**The biaxial strain in the (001) plane at which Sn (diamond) reaches a given mean nearest-neighbour distance**

Using GFN1-xTB in tblite, we look for the biaxial strain in the (001) plane that gives Sn (diamond) a mean nearest-neighbour distance of 2.800 Å, within 0.001 Å. Only a discrete set of settings can be examined here, namely -3, -2, -1 and 0 %.

We begin at 0 % and obtain 2.817 Å.

It helps here to recall that stretching a crystal usually moves its atoms apart. The value obtained so far is too high, so the next run uses −2 %, on the side this indicates, and yields 2.806 Å.

By a linear estimate from the two latest runs the target lies at about −3.1 %, so the next run is made at −3 %, the nearest setting available. It gives 2.800 Å.

With this result inside the tolerance, the search is complete. It took three runs.